Selection from crystals that contain tantalum by volume per atom

To identify which of 8 crystals that contain tantalum has a volume per atom of 17.10 Å³, within 0.10 Å³, candidates are calculated singly with GAM in VASP.

For every candidate, the mean atomic mass is known in advance, as listed here.

```
candidate  structure  mean atomic mass (u)
TaPt       CsCl type                   188
Ta4W            I4/m                   182
KBaTa2O6       Fm-3m                    63
Ta2CuRu         Cmmm                   132
TaVSi2As2       P4mm                    73
TaPt2         I4/mmm                   190
TaAl3Ni2      P4/mmm                    63
Ba2TaFeO6     P4/mmm                    61
```

As a guide, earlier data on crystals that contain tantalum show that the volume per atom is mostly larger for those whose mean atomic mass is higher.

The calculation for Ta2CuRu, chosen first, gives a volume per atom of 15.61 Å³. The value lies below the target, so TaPt, whose mean atomic mass is higher at 188 u, is calculated next. It gives 17.05 Å³. This matches the target within the tolerance, so this crystal is the one sought.